At what biaxial strain in the (001) plane does the band gap of Mg3ZnO4 (Cmmm) reach 3.438 eV, to within 0.010 eV? In this example we answer that question with PBEsol calculations in VASP. You cannot pick any setting you like, though. A run can be carried out at -3, -2, -1 and 0 % only.

Starting at -2 %, we obtain 3.464 eV. We are above the target, and we cannot tell from one result which way to go. A run at -3 % gives 3.529 eV. That step took us away from the target, so the next run is at -1 %, on the other side. This gives 3.393 eV. So no available setting is close enough. The target of 3.438 eV lies between the results of the neighbouring settings -2 % and -1 %, both outside the tolerance. We report -2 % as the closest, with 3.464 eV, and note that a straight line between the two results reaches the target at about -1.6 %.